Which of 8 crystals that contain selenium has a band gap of 2.443 eV, within 0.100 eV? The band gap is calculated for one candidate at a time with PBE in GPAW 26.7.0. Lattice and atomic positions were taken from an earlier relaxation carried out with PBEsol.

The mean atomic mass of each candidate is already known and is listed below.

```
candidate      structure  mean atomic mass (u)
MgPbTeSe             R3m                   110
Sc2Ni2SnSe           R3m                    67
Hg4Se3S               Cm                   134
Na5AlSe2S2          P2_1                    36
GeSe                 R3m                    76
Sn2Pb2Se3S        I4/mmm                   115
Mg3SeS2             P3m1                    36
Na2Se       antifluorite                    42
```

The choice of candidates is guided by a trend seen in earlier results for crystals that contain selenium: where the mean atomic mass is higher, the band gap is mostly smaller.

Candidate 1 is GeSe, giving 0.271 eV.

The value is too low, so the search turns to a lower mean atomic mass: Na5AlSe2S2, at 36 u, gives 2.437 eV.

That is within the tolerance, so this is the crystal the search was meant to find.